Biaxial strain in the (001) plane needed for a chosen volume per atom in Ge (diamond)

This search finds the biaxial strain in the (001) plane for which the volume per atom of Ge (diamond) equals 23.62 Å³ within 0.05 Å³. Calculations: MACE-MPA-0, MACE. The search is limited to -2, -1, 0, +1 and +2 %. Runs at other settings are not possible.

The first run, at 0 %, gives 23.38 Å³.

The value so far is too low. Since stretching a crystal usually gives it more volume, the next setting is +2 %. It gives 23.87 Å³.

A straight line through the last two points gives about +1.0 %. The nearest available setting is +1 %. It yields 23.63 Å³.

The value is close enough. The search ends after three runs.